At which pressure does the density of YTaO4 (P-4m2) come to 8.711 g/cm³, within 0.020 g/cm³? This is found out here by a series of calculations with PBEsol, carried out in GPAW. It should be kept in mind that runs are possible at 0, 3, 6 and 12 GPa and at no other settings.

At 0 GPa, the first run gives 8.247 g/cm³. The result obtained so far is too low. This can be corrected by using the fact that pressure raises the density. On that basis 6 GPa is chosen, giving 8.495 g/cm³. From the last two runs, a straight line gives about 11.2 GPa for the target. The closest available setting, 12 GPa, is chosen, and 8.716 g/cm³ is found. The target is therefore met within the tolerance, and the search ends here after three runs.